Target mean nearest-neighbour distance of Al3Cu4 (I4/mmm): scan over strain along [001] under uniaxial stress

Calculations with PBEsol in Quantum ESPRESSO were run for Al3Cu4 (I4/mmm) to find the strain along [001] under uniaxial stress giving a mean nearest-neighbour distance of 2.500 Å, within 0.001 Å. Runs could be carried out only at -1, -0.5, 0, +0.5 and +1 %.

The first run, at 0 %, gave 2.508 Å. The result was too high, and it is known that stretching a crystal usually moves its atoms apart. The search therefore moved to −1 %, which gave 2.500 Å. The value fell within the tolerance around the target of 2.500 Å, which ended the search.